The aim was to find, among 12 crystals that contain tin, a crystal whose formation energy is 0.6969 eV/atom to within 0.0600 eV/atom. Each candidate was calculated separately using PET-MAD-S 1.6 in UPET.

Listed here is the mean nearest-neighbour distance of each candidate, as obtained in earlier calculations.

```json
[
  {"candidate": "Si9Ge2Sn", "structure": "Fmm2", "mean nearest-neighbour distance (Å)": 2.382},
  {"candidate": "SnC", "structure": "Pnnm", "mean nearest-neighbour distance (Å)": 1.863},
  {"candidate": "InCu3Ag2Sn2", "structure": "Pm", "mean nearest-neighbour distance (Å)": 2.662},
  {"candidate": "Ag2SnTe2Se", "structure": "Cmc2_1", "mean nearest-neighbour distance (Å)": 2.689},
  {"candidate": "SnPbC2", "structure": "P3m1", "mean nearest-neighbour distance (Å)": 2.219},
  {"candidate": "ThSn3", "structure": "Cu3Au type", "mean nearest-neighbour distance (Å)": 3.329},
  {"candidate": "Cs2Sn2Br3Cl3", "structure": "Amm2", "mean nearest-neighbour distance (Å)": 2.936},
  {"candidate": "MgCdAuSn", "structure": "F-43m", "mean nearest-neighbour distance (Å)": 3.022},
  {"candidate": "Cd2SnTeSe2", "structure": "Imm2", "mean nearest-neighbour distance (Å)": 2.905},
  {"candidate": "LaPdRuSn2", "structure": "I-4m2", "mean nearest-neighbour distance (Å)": 2.797},
  {"candidate": "GeSn3C2", "structure": "Imm2", "mean nearest-neighbour distance (Å)": 2.202},
  {"candidate": "Nb5Ge2SnC2", "structure": "R3m", "mean nearest-neighbour distance (Å)": 2.293}
]
```

Among crystals that contain tin, a larger mean nearest-neighbour distance has generally gone together with a lower formation energy in earlier results. The selection here is guided accordingly.

Starting with MgCdAuSn, the result is -0.0429 eV/atom. That is too low, so the next candidate should have a smaller mean nearest-neighbour distance: InCu3Ag2Sn2, at 2.662 Å. It gave 0.1008 eV/atom. Too low, so Nb5Ge2SnC2 was next, as its mean nearest-neighbour distance of 2.293 Å is smaller. The result was 0.1894 eV/atom. The value is too low. Moving to a smaller mean nearest-neighbour distance, the next candidate was GeSn3C2, with 2.202 Å, and it gave 0.6801 eV/atom. With this result, the crystal sought has been found, after four runs.